The goal is an energy above the bulk of 0.482 J/m², within 0.007 J/m². The candidates are 12 sheets that contain selenium. We calculate them one after the other with PBE+D3(BJ), using SIESTA 5.4.2. Here is the layer spacing for each candidate, taken from earlier calculations.

| candidate | form | layer spacing (Å) |
|---|---|---|
| Ga2SeS | 2 layers | 7.68 |
| SnSe2 | 2 layers | 6.04 |
| InSe | 2 layers | 8.35 |
| Sn3Se5S | 2 layers | 5.91 |
| GaInSe2 | 2 layers | 8.23 |
| BiSbTeSe2 | 2 layers | 9.68 |
| GeSeS | 3 layers | 5.85 |
| Sb2Te2Se | 2 layers | 9.89 |
| GaSe | 2 layers | 8.01 |
| ZnBi2Se4 | 2 layers | 12.56 |
| BiAsTe2Se | 2 layers | 9.79 |
| BiSbSe3 | 2 layers | 9.48 |

This rule holds for sheets that contain selenium in earlier results: if the layer spacing is larger, the energy above the bulk is mostly higher too. It guides the search.

The first candidate is Sb2Te2Se. The calculation gives 0.512 J/m². The value is above the target. So the next crystal should have a smaller layer spacing. BiSbTeSe2 has 9.68 Å, and it gives 0.477 J/m². This matches the target of 0.482 J/m². The search ends here.